Runs with PBEsol in CP2K search for the pressure that brings the lattice parameter c of Cu3SbS4 (I-42m) to 10.543 Å, within 0.020 Å. The available settings are 0, 4, 8 and 12 GPa, and nothing in between can be run.

A first calculation at 0 GPa returns 10.699 Å. Current value: too high. It is known that pressure usually shortens the lattice parameters. Accordingly, 4 GPa comes next and gives 10.534 Å.

This lies within the tolerance. Done in two runs. Interpolation between the runs puts exactly 10.543 Å at roughly 3.78 GPa.